## Target minimum direct gap search across crystals of three elements

Goal: find which of 12 crystals of three elements has a minimum direct gap of 2.028 eV, within 0.080 eV. We calculate the minimum direct gap one candidate at a time with PBE0@PBE in GPAW 26.7.0. The structures come from an earlier relaxation with PBE+D3(BJ), a different method from the one used here.

The table below gives the mean atomic mass, known in advance, for each candidate.

| candidate | structure | mean atomic mass (u) |
|---|---|---|
| Al4Se3S | Pm | 47.1 |
| AuTeI | P2_1/c | 150.5 |
| MgCdS10 | C2/m | 38.1 |
| AlAuSe2 | Pmn2_1 | 95.5 |
| TaAsF8 | Cmmm | 40.8 |
| Al2SeS | P-3m1 | 41.2 |
| Al4Se3S | P3m1 | 47.1 |
| Bi4Te5Se | Pm | 155.3 |
| W2SeS3 | Cm | 90.5 |
| SbSeI | Pnma | 109.2 |
| AgSbBr4 | P2/m | 91.5 |
| Sb2I3Cl3 | P31m | 91.3 |

Earlier results for crystals of three elements show that those with a higher mean atomic mass mostly have a smaller minimum direct gap. This guides the choice of candidates. The calculation for AgSbBr4, our first pick, gives 3.406 eV. Too high. We pick AuTeI with a higher mean atomic mass of 150.5 u and obtain 2.057 eV. This crystal fits 2.028 eV, so the search closes after two runs.